# Finding the biaxial strain in the (0001) plane at which MoSeS (P-6m2) reaches a chosen volume per atom

The aim here is to find the biaxial strain in the (0001) plane at which the volume per atom of MoSeS (P-6m2) reaches 18.212 Å³, within 0.040 Å³. This is done with calculations using PBE+D3(BJ) in VASP. Calculations can only be carried out at the following settings: -0.8, 0, +0.8 and +1.6 %.

At 0 %, the first calculation gives 18.445 Å³. Because stretching a crystal usually gives it more volume, and the value at this point is too high, it makes sense to move to -0.8 %. This run gave 18.206 Å³.

This result is close enough to the target of 18.212 Å³, and the search stops after two runs. Interpolation between the runs gives about -0.780 % as the setting for exactly 18.212 Å³.